Share of Co replaced by Fe as a control on the density of states near the Fermi level of YCo5 (P6/mmm)

We sought the share of Co replaced by Fe at which the density of states near the Fermi level of YCo5 (P6/mmm) reached 1.329 states/eV per atom to within 0.007 states/eV per atom, using PBEsol calculations in SIESTA 5.4.2. Runs were possible only at 0, 3.33, 6.67 and 10 %.

The search began at 0 %, with a result of 1.439 states/eV per atom.

With the first run at one end of the range and its value too high, the remaining settings all lay on one side. We ran 6.67 % next and obtained 1.330 states/eV per atom.

This was within the tolerance, and the search ended after two runs.